**Which of the crystals of the CsCl type that contain molybdenum meets a target formation energy?**

From a pool of 9 crystals of the CsCl type that contain molybdenum, one candidate at a time is calculated with PBE in VASP, with the goal of finding a formation energy of -0.1369 eV/atom to within 0.0200 eV/atom.

The mean nearest-neighbour distance of each candidate, known from earlier calculations, is listed below.

| candidate | mean nearest-neighbour distance (Å) |
|---|---|
| TaMo | 2.7968 |
| WMo | 2.7482 |
| NbMo | 2.7949 |
| TiMo | 2.7391 |
| ReMo | 2.7154 |
| NiMo | 2.5928 |
| RuMo | 2.6950 |
| CoMo | 2.5982 |
| MoSi | 2.6385 |

For crystals of the CsCl type that contain molybdenum, earlier data suggest that the formation energy is mostly lower where the mean nearest-neighbour distance is larger, which is used to direct the search.

We begin with CoMo, for which the formation energy is 0.2644 eV/atom.

The result is above the target, so TiMo, with a larger mean nearest-neighbour distance of 2.7391 Å, is calculated next and gives -0.0331 eV/atom.

A linear estimate based on the two latest results gives a mean nearest-neighbour distance of about 2.7883 Å. The closest remaining crystal, NbMo (2.7949 Å), yields -0.1303 eV/atom.

The target is reproduced within the tolerance, and this crystal is accordingly selected.